## Selecting the biaxial strain in the (001) plane for a given mean nearest-neighbour distance in WSi2 (I4/mmm)

Calculations with PBE in CP2K are used to find the biaxial strain in the (001) plane at which the mean nearest-neighbour distance of WSi2 (I4/mmm) matches 2.567 Å, with a tolerance of 0.002 Å. Runs were possible at -3.6, -2.4, -1.2 and 0 % only, and the discussion below is confined to these settings.

Beginning at 0 %, the first run returns 2.608 Å. At −2.4 %, the calculation gives 2.586 Å. This setting was selected because the preceding value was too high and because stretching a crystal usually moves its atoms apart. Linear estimation from the two latest runs suggests a setting of about −4.5 %. The nearest available choice, −3.6 %, is calculated next and yields 2.568 Å. This is sufficiently close to the target value of 2.567 Å, and the search ends here.

The entries below correspond to the runs just described and are given in the order of execution.

| strain (%) | mean nearest-neighbour distance (Å) |
|---|---|
| 0 | 2.608 |
| −2.4 | 2.586 |
| −3.6 | 2.568 |